### Screening films with (11-20) faces for a crystal with a given surface energy

Which of 13 films with (11-20) faces has a surface energy of 4.421 J/m², within 0.100 J/m²? We answer this by calculating candidates one by one with PBEsol in the unnamed plane-wave code. Earlier calculations provide the mean nearest-neighbour distance of each candidate, and we list these values here.

```
candidate          crystal structure    film  mean nearest-neighbour distance (Å)
Li4Ag2PbBi(11-20)                R3m   9.4 Å                                2.758
Al3GaP2N2(11-20)                P3m1   3.5 Å                                1.983
Al3Cu2(11-20)                  P-3m1   4.1 Å                                2.482
Zn3Hg2S5(11-20)                  R3m   3.9 Å                                2.297
AlCo2(11-20)                   P-3m1   7.9 Å                                2.374
Ta2AlC(11-20)               P6_3/mmc   6.1 Å                                2.247
Pb5Te2Se2S(11-20)                R3m   8.8 Å                                2.857
NbMoN2(11-20)                  P-6m2   4.3 Å                                2.079
La2MgMnO6(11-20)                 R-3  11.0 Å                                1.977
ZrWC2(11-20)                   P-6m2   9.1 Å                                2.125
TaNb3C4(11-20)                  R-3m   6.3 Å                                2.115
TiB2(11-20)                   P6/mmm   9.1 Å                                1.925
CdHg4Te4Se(11-20)                R3m   9.1 Å                                2.715
```

Since earlier results for films with (11-20) faces show that a larger mean nearest-neighbour distance mostly goes with a lower surface energy, this trend serves as a guide in the search. Starting with Li4Ag2PbBi(11-20), we obtain 0.608 J/m². Since the result is too low, we move to TiB2(11-20), whose mean nearest-neighbour distance of 1.925 Å is smaller. Its result is 4.432 J/m². This is the crystal that was sought, so the search ends here.